Which of the point defects in crystals that contain tantalum has the wanted change in volume per atom

Among 15 point defects in crystals that contain tantalum, we looked for one with a change in volume per atom of −0.54 %, within 0.10 %. The change in volume per atom was calculated with PBE+D3(BJ) in GPAW 26.7.0, candidate by candidate.

The distance to the site's neighbours of every candidate was already known from earlier calculations. Here they are.

| candidate | crystal structure | defect | mean distance to neighbours (Å) |
|---|---|---|---|
| Ta2PdBr3N3 | Cm | Te-doped, cell of 27 atoms | 2.8439 |
| TaMo3Se3S5 | Pm | 20% Cl | 2.4868 |
| TaInSe2S2 | Pm | Sn-doped, cell of 24 atoms | 2.6427 |
| TaMoSe2S2 | P-6m2 | Sb-doped, −3% biaxial strain in the (0001) plane, cell of 24 atoms | 2.5227 |
| TaMo3Te2S6 | P-6m2 | Bi-doped, cell of 36 atoms | 2.9104 |
| TaW3Te2S6 | P3m1 | I-doped, cell of 36 atoms | 3.1117 |
| TaWSe4 | P-6m2 | Sb-doped, +0.5% biaxial strain in the (0001) plane, cell of 24 atoms | 2.7358 |
| TaNbS4 | P6_3/mmc | 12.5% As | 2.6770 |
| Ta2WMoS8 | Pmm2 | 6.25% Cl | 2.4971 |
| HfTaTe2Se2 | Pm | S-doped, cell of 24 atoms | 2.5069 |
| TaTeS | P-6m2 | 12.5% N | 2.0445 |
| TaWSeS3 | P3m1 | V-doped, cell of 24 atoms | 2.4475 |
| Ta2W2TeSe7 | P3m1 | I-doped, cell of 36 atoms | 2.7786 |
| TaWMo2Se8 | P-6m2 | 16.7% Sb | 2.7370 |
| TaSnSe2S2 | P3m1 | 25% Cl | 2.6183 |

We relied on a trend seen in point defects in crystals that contain tantalum. Where the distance to the site's neighbours was larger, the change in volume per atom was mostly larger too. The next candidate was picked on that basis.

1. The first candidate was V-doped TaWSeS3. Its change in volume per atom came out as −1.26 %.
2. Too low. The next candidate needed a larger distance to the site's neighbours. TaSnSe2S2 with 25% Cl had 2.6183 Å and gave −0.23 %.
3. From the last two results, a straight line pointed to a distance to the site's neighbours near 2.5669 Å. We took Sb-doped TaMoSe2S2, whose distance to the site's neighbours was 2.5227 Å. It gave −0.61 %.

The crystal matched the target. We stopped here.